# Screening crystals that contain caesium for a target minimum direct gap

Goal: one of 10 crystals that contain caesium with a minimum direct gap of 1.293 eV, within 0.200 eV. Candidates are calculated singly with HSE06@PBE in GPAW. The crystal structures used here had been relaxed beforehand with PBE.

For every candidate, the mean atomic mass is known in advance and given below.

```
candidate,structure,mean atomic mass (u)
CsGeI3,cubic perovskite,117.25
CsRbPtBr3Cl3,R3m,84.39
Cs4PbI6,R-3c,136.39
CsRbClF,P4mm,68.21
Cs2InBiBrCl5,I4mm,84.68
CsLiH4SO5,Cm,21.33
Cs2ZrCl6,Fm-3m,63.30
CsSrF3,cubic perovskite,55.50
CsBiP2Se6,P2_1,87.77
CsBSe3,P2_1/c,76.13
```

In earlier results for crystals that contain caesium, the minimum direct gap mostly went down when the mean atomic mass went up. This guides the search.

I start with Cs2ZrCl6, which gives 5.413 eV. The result is above the target. Next is CsGeI3, with a higher mean atomic mass of 117.25 u, which gives 1.196 eV. This is the crystal I was looking for, so the search ends here.